For Lu2S3 (R-3c), the aim is a maximum zone-centre vibration frequency of 405 cm⁻¹, within 10 cm⁻¹, by adjusting the share of S replaced by O. Each run is calculated with PBEsol in the unnamed plane-wave code. No settings other than 0, 16.7, 66.7, 83.3 and 100 % were accessible to the calculations.

Starting at 100 %, the result is 603 cm⁻¹. The value from the first run, made at an extreme setting, exceeds the target. With the search thus confined to one side, 83.3 % follows and gives 593 cm⁻¹.

The direction was right but the step too small, so 66.7 % is tried next, giving 557 cm⁻¹. Since the last step fell short in the right direction, the next run goes on to 16.7 % and gives 410 cm⁻¹. This is close enough to the target, and four runs suffice.